Calculations with PBEsol in VASP are used to find the biaxial strain in the (0001) plane that brings the maximum atomic spin moment of Hf3Ti2Ga3 (P6_3/mcm) to 0.017 μB, within 0.010 μB. Calculations are available only at the following settings: -1.6, -0.8, 0, +0.8 and +1.6 %.

At 0 %, the first run yields 0.213 μB.
The result lies above the target, and one run cannot show which way to move. The run at +0.8 % gives 0.170 μB.
Still short of the target, the next run goes further, to +1.6 %, and yields 0.019 μB.
The result meets the target of 0.017 μB within the tolerance, so no further run is needed. The search took three runs.